Our goal here: a volume per atom of 22.43 Å³ for CdZnS2 (P-4m2), within 0.04 Å³, by choosing the right biaxial strain in the (001) plane. All runs are done with PBE in VASP. You can pick from -4.5, -3, -1.5 and 0 %, and no other settings are possible for the runs.

We start at -4.5 % and get 22.10 Å³. The result so far is too low. Since stretching a crystal usually gives it more volume, the next run uses -1.5 %, which gives 22.71 Å³. From the last two runs, a linear estimate puts the target at roughly -2.9 %. We run at -3 %, as close as we can get, and obtain 22.42 Å³. This is within the tolerance of the target, so the search stops here.